The question is which pressure gives Zr4As4C (I4/mmm) a mean nearest-neighbour distance of 2.4761 Å, to within 0.0030 Å, and it is answered by MACE-MPA-0+D3(BJ) calculations in MACE. Calculations are available only at 0, 1.5, 3 and 6 GPa, so the answer has to be chosen from among these settings.

Starting at 0 GPa, the result is 2.4942 Å.

As the value we have is too high, we use the fact that pressure usually brings the atoms closer together to decide where to go next. This points to 1.5 GPa, for which the calculation gives 2.4774 Å.

With this result inside the tolerance, the search is finished.